Which biaxial strain in the (0001) plane gives LuAl2BiO6 (R3) the strain normal to the plane we want?

At which biaxial strain in the (0001) plane does the strain normal to the plane of LuAl2BiO6 (R3) reach -0.7 %, within 0.1 %? I answer this with PBE calculations in VASP. Runs are available at -2.4, -1.2, +1.2 and +2.4 % and at no other setting.

The first calculation is at +2.4 %. It gives -1.3 %. The value so far is too low. Since a crystal that is stretched in a plane usually gets thinner across it, I know which side to search on, and I try +1.2 % next. It gives -0.7 %. Close enough: the search finishes here, after two runs in total.